Among 17 films with (11-20) faces, a crystal with a surface energy of 1.25 J/m², within 0.08 J/m², was sought by calculating the surface energy of one candidate after another with MACE-MPA-0 in MACE 0.3.16.

The mean nearest-neighbour distance of each candidate is known from earlier calculations and is listed in the following table.

| candidate | crystal structure | film | mean nearest-neighbour distance (Å) |
|---|---|---|---|
| LuYO3(11-20) | P3m1 | 7.3 Å | 2.148 |
| In2AsP(11-20) | R3m | 6.3 Å | 2.580 |
| TaNbSi(11-20) | P3m1 | 6.7 Å | 2.541 |
| ScZnInO4(11-20) | R3m | 5.2 Å | 1.996 |
| GaInSbAs(11-20) | P3m1 | 8.7 Å | 2.560 |
| Mg4InSb(11-20) | R-3m | 7.1 Å | 2.897 |
| AlCuTe2(11-20) | P3m1 | 4.2 Å | 2.559 |
| VReB4(11-20) | P-6m2 | 7.1 Å | 1.864 |
| WMoN(11-20) | R3m | 5.7 Å | 2.059 |
| TaNbN2(11-20) | P-6m2 | 8.9 Å | 2.140 |
| Ti2AlN(11-20) | P6_3/mmc | 4.4 Å | 2.169 |
| GaIn2As3(11-20) | P3m1 | 10.7 Å | 2.563 |
| VCoP2(11-20) | P6_3/mmc | 6.6 Å | 2.244 |
| ZrHfNbN3(11-20) | P3m1 | 4.8 Å | 2.167 |
| Al3Ni(11-20) | R-3m | 4.3 Å | 2.512 |
| SrMg2As2(11-20) | P-3m1 | 4.4 Å | 2.697 |
| MgZn2P2(11-20) | P-3m1 | 3.9 Å | 2.440 |

Earlier results for films with (11-20) faces show that those with a larger mean nearest-neighbour distance mostly have a lower surface energy, and this trend guided the choice.

The first candidate is Ti2AlN(11-20), whose surface energy comes out as 2.17 J/m². Too high a value calls for a larger mean nearest-neighbour distance, so TaNbSi(11-20), with 2.541 Å, follows and gives 1.14 J/m². The straight line connecting the two most recent results reaches the target at a mean nearest-neighbour distance of about 2.501 Å, so Al3Ni(11-20), with 2.512 Å, is calculated next. It gives 1.22 J/m². This crystal is therefore the one that was sought, and the search ended there.